## Matching a target band gap within crystals of space group P3m1

We search 12 crystals of space group P3m1 for one with a band gap of 6.2 eV, within 0.1 eV, and calculate the band gap with HSE06@PBE in GPAW for one candidate at a time. The crystal structures come from an earlier relaxation with PBE.

We already know the mean atomic mass of all candidates, as the following table shows.

```
candidate   mean atomic mass (u)
NaLiS2                     23.51
CsLiS2                     50.99
RbLiS2                     39.13
MgBeO2                     16.33
Cd3Se2S                    87.87
Sr3SiSe                    73.98
Zn2CdHg3S6                 86.44
CsAu3AsCl                 139.03
KLiS2                      27.54
Cd5PbTe5Se                123.85
Ga6As5P                    68.66
Zn7HgS8                    57.17
```

The choice follows a trend from earlier results for crystals of space group P3m1: where the mean atomic mass is higher, the band gap is mostly smaller.

1. The search begins with RbLiS2. Its band gap is 2.2 eV.
2. We are below the target and move to a lower mean atomic mass: MgBeO2, at 16.33 u, yields 6.1 eV.

The result identifies this crystal as the one sought, which completes the search.